Adjustment of biaxial strain in the (001) plane to reach a set density for In4SeSO4 (Pmmm)

Calculations with PET-MAD-S 1.6 in UPET were used to find at which biaxial strain in the (001) plane the density of In4SeSO4 (Pmmm) came to 6.16 g/cm³, within 0.01 g/cm³. The runs were restricted to the following settings: -1, 0, +1 and +2 %.

The search began at 0 %, where the calculation gave 6.08 g/cm³. It was known that stretching a crystal usually lowers its density. As the value was too low, -1 % was chosen next, and it gave 6.15 g/cm³. This met the tolerance, and the search stopped after two runs.